The question is at which biaxial strain in the (10-10) plane the strain normal to the plane of LuYAl2O6 (P-3m1) reaches 2.2 %, within 0.2 %. This is answered by calculations with MACE-MPA-0 in MACE 0.3.16. The available settings are limited to -2, -1, +1 and +2 %.

A first calculation was made at -1 %, giving 1.1 %.

The value so far is too low. Since a crystal that is stretched in a plane usually gets thinner across it, the next run uses -2 %, which gives 2.2 %.

The result is close enough to the target of 2.2 %, and two runs were needed in total.